Finding the thickness of a film with (001) faces that gives NiB (Cmcm) a target mean nearest-neighbour distance

I wanted to find the thickness of a film with (001) faces at which NiB (Cmcm) has a mean nearest-neighbour distance of 1.9281 Å, give or take 0.0004 Å, and used PBEsol in the unnamed code to get there. My runs are limited to 5.9, 7.4, 8.9 and 10.4 Å, with nothing in between.

I started at 5.9 Å and got 1.9192 Å.

A run at one limit of the range gave a value that is too low. The search can only move inward from there. Next comes 7.4 Å, with a result of 1.9248 Å.

That moves toward the target but falls short, so I pushed on to 10.4 Å. The result is 1.9282 Å.

This is close enough to 1.9281 Å, so no further runs were needed.